I ask at which biaxial strain in the (0001) plane the strain normal to the plane of Al2PN (P3m1) reaches 0.635 %, within 0.100 %, and answer it with RPBE calculations in GPAW 26.7.0. The available settings are limited to -2.4, -1.2, +1.2 and +2.4 %. No other settings can be run.

I start at +1.2 % and obtain -0.559 %. With the value too low at this point, I use the fact that a crystal that is stretched in a plane usually gets thinner across it. Accordingly I run -1.2 % next, which gives 0.572 %. This meets the target of 0.635 % within the tolerance, so no further run is needed.